The aim is to find the strain along [001] under uniaxial stress at which FeSe2 (Pnnm) has a band gap of 0.298 eV, within 0.007 eV. The band gap is calculated with LDA in SIESTA 5.4.2. Runs are possible only at the following settings: -1, 0, +1 and +2 %.

A first calculation at +1 % gives 0.264 eV. Below target. To find the direction, the next run is made at 0 %, which gives 0.220 eV. A straight line through the two latest results gives about +1.8 %. The nearest setting that can be used is +2 %. It gives 0.301 eV. The value is within the tolerance. The search ends.